## A search of crystals of space group Imma for a given band gap

Problem: find one of 16 crystals of space group Imma with a band gap of 1.02 eV, allowing 0.20 eV. Calculations use LAK in VASP 6.6.1, one candidate at a time. Structural relaxation was carried out separately, with r2SCAN, prior to these calculations.

Known values of the mean atomic mass for the candidates are as follows.

```
candidate,mean atomic mass (u)
YAlO3,32.8
BaZrTi2O7,39.7
LaYZr2O7,47.5
ZrVW,108.7
BaHfTi2O7,47.6
ZnAlInO4,38.7
AlInO3,38.0
ZrNbW,122.7
HfPbO3,86.7
SnSeS,76.6
WSnS4,71.8
CrWO6,41.5
NbBiTe4,135.4
WSnTe4,135.5
AlCo2O4,29.8
ScAlO3,24.0
```

The choice is guided by a trend seen in earlier results for crystals of space group Imma: a higher mean atomic mass mostly comes with a smaller band gap.

For ScAlO3, the first candidate, the calculation gives 4.13 eV. This result is too high. A crystal with a higher mean atomic mass is tried next. That is SnSeS, with a mean atomic mass of 76.6 u. It gives 0.98 eV. This crystal is the one sought, and the search ends.